## Finding a given Debye temperature among crystals that contain silicon

A Debye temperature of 247.1 K, within 10.0 K, is sought among 10 crystals that contain silicon. The Debye temperature of each candidate is obtained separately from a SevenNet-l3i5 calculation in SevenNet 0.13.0.

The mean atomic mass of every candidate is already known and is listed below.

| candidate | mean atomic mass (u) |
|---|---|
| Si3GeC2 (Imm2) | 30.2 |
| SiSn (P3m1) | 73.4 |
| Ni2RuSi6 (I4/mmm) | 43.0 |
| Ni5SiAs (P4/mmm) | 56.6 |
| ZrHfSiGeO8 (P2) | 41.5 |
| Sr2SiGeO6 (Pmma) | 37.2 |
| LuScSi2O7 (C2) | 35.3 |
| ZrHfSiN3 (P3m1) | 56.6 |
| BaCa4Si3 (P4/mmm) | 47.7 |
| TiSiO4 (P2) | 23.3 |

For crystals that contain silicon, earlier calculations indicate that where the mean atomic mass is higher, the Debye temperature is mostly lower. This trend steers the search. Starting with Sr2SiGeO6, the calculation gives 668.2 K. To bring the result down, a crystal with a higher mean atomic mass is needed, and SiSn, with a mean atomic mass of 73.4 u, gives 246.0 K. This result lies within the tolerance, and the crystal is the one sought.